# Screening crystals of four elements by maximum zone-centre phonon frequency without LO shift

This section looks for a maximum zone-centre phonon frequency without LO shift of 655.52 cm⁻¹ among 12 crystals of four elements, with a tolerance of 20.00 cm⁻¹. Calculations use PET-MAD-S 1.6 in UPET 0.3.1 and are done one by one. The table below lists the bulk modulus of each candidate from earlier calculations.

```
candidate               bulk modulus (GPa)
ZrTi3Si3Ge (Pm)                     132.26
NaInW2O8 (I-4)                       98.22
BaMgCl2F2 (Cm)                       42.03
Zn3Cd2Te4Se (Imm2)                   44.73
Zr4Te3SeS4 (R3m)                     37.59
GaCo2CuO4 (C2/m)                    178.45
CuGeAsTe (R3m)                       59.31
LiAl2AgSe4 (I-4)                     45.64
Cs2TiAg2Te4 (P4_2/mcm)               20.46
Ba3ZnP2S (P4/mmm)                    37.64
YSc3AlN5 (R3m)                      193.10
Ta5NbV2C8 (P2/m)                    248.07
```

For crystals of four elements, a higher bulk modulus mostly goes with a higher maximum zone-centre phonon frequency without LO shift. The choice of candidate follows this.

We start with CuGeAsTe, which gives 245.07 cm⁻¹.

Too low. Next is YSc3AlN5, whose bulk modulus is higher at 193.10 GPa. The result is 698.19 cm⁻¹.

A straight line through the last two results puts the target at a bulk modulus of about 180.50 GPa. Of those left, GaCo2CuO4 is nearest, with 178.45 GPa. It gives 664.39 cm⁻¹.

This meets the target of 655.52 cm⁻¹. The search ends here.